# Searching crystals that contain sulfur for a chosen static permittivity

This search goes through 14 crystals that contain sulfur to find a static permittivity of 15.83, within 0.60. One candidate is calculated at a time, using PBE in VASP 6.6.1. Known values of the minimum direct gap, from earlier calculations, are listed for each candidate below.

| candidate | minimum direct gap (eV) |
|---|---|
| Y2Te2S (P-6m2) | 1.5 |
| Mg2ZnS3 (Immm) | 1.6 |
| CaZn6CdS8 (P-42m) | 1.9 |
| MgS (rock salt) | 3.6 |
| Tl3SbS3 (R3m) | 1.6 |
| KLi2PS4 (I-42m) | 2.5 |
| Zn2BeTeS2 (Imm2) | 1.4 |
| TaCu3Se2S2 (Cmm2) | 2.2 |
| ZnAl2S4 (spinel) | 2.5 |
| Li2S (antifluorite) | 4.2 |
| CaZn3S4 (Amm2) | 2.0 |
| Cs2S (antifluorite) | 2.5 |
| Na2SO4 (Fddd) | 5.0 |
| Li5CuSO2 (P4/mmm) | 2.4 |

For crystals that contain sulfur, earlier results show that the static permittivity is mostly lower where the minimum direct gap is larger. This helps in choosing which candidate to try.

The search starts with TaCu3Se2S2, which gives 6.71. The value lies below the target, so the next candidate needs a smaller minimum direct gap. Y2Te2S, with 1.5 eV, gives 16.38. That matches the target of 15.83, so this is the crystal sought. The search stops here.